## Searching crystals that contain scandium for a crystal with the band gap I need

The search covers 13 crystals that contain scandium, looking for a band gap of 3.5 eV within 0.2 eV, and each candidate is calculated individually with WC in Quantum ESPRESSO.

From earlier calculations, the volume per atom of each candidate is already known:

\begin{tabular}{lrr}
\hline
candidate & structure & volume per atom (Å³) \\
\hline
ScAl & Fd-3m & 18.96 \\
YScCO & P6\_3mc & 15.10 \\
LaScF6 & P-3m1 & 14.67 \\
Sc2S3 & C2/m & 20.67 \\
LaScAl2O6 & R32 & 10.26 \\
MgSc & CsCl type & 22.79 \\
ScTiSi & P4/nmm & 17.65 \\
ScAl2B3N6 & P31m & 8.82 \\
ScInO3 & R-3 & 12.12 \\
Sc3PbC & Pm-3m & 18.36 \\
ScN & rock salt & 11.18 \\
LaScO3 & P3m1 & 13.55 \\
LuScF6 & P-3m1 & 12.47 \\
\hline
\end{tabular}

The choice of candidates is guided by earlier results for crystals that contain scandium, in which a larger volume per atom has mostly gone together with a smaller band gap. First up is ScN, with a result of 0.0 eV. Being too low, this calls for a candidate with a volume per atom that is smaller. ScAl2B3N6, at 8.82 Å³, gives 3.5 eV. This is the one we were after, which ends the search after two runs.